To find the strain along [100] under uniaxial stress at which NaCuO (I4/mmm) has a transverse strain of 0.94 % within 0.09 %, runs at several settings are calculated with PBE in VASP. Calculations are available only at -3, -1.5, +1.5 and +3 %.

The calculation at +3 %, the first in the series, gives −0.88 %. The value found up to this point is too low. A crystal that is stretched in one direction usually shrinks across it, so the search moves to +1.5 %, where the result is −0.45 %.

The last two runs, joined by a straight line, point to about −3.3 %. The nearest setting on offer is −3 %. It gives 0.92 %. That is close enough to the target of 0.94 %, and the search stops here.